Here the aim is to adjust the share of Hf replaced by Zr until the band gap of HfO2 (P4_2/nmc) comes within 0.1 eV of 5.0 eV. Each run is a calculation with LAK in VASP 6.6.1. It should be kept in mind that runs are possible at 0, 25, 50, 75 and 100 % and at no other settings.

We begin at 75 % and obtain 4.8 eV. We are below the target, and from one result we cannot yet tell the direction. We therefore calculate at 25 % as well, with the result 5.2 eV. A linear estimate from the last two runs places the target near 50 %. The closest setting we can use is 50 %, and there the result is 5.0 eV. The result meets the target of 5.0 eV within the tolerance, and no further runs are needed.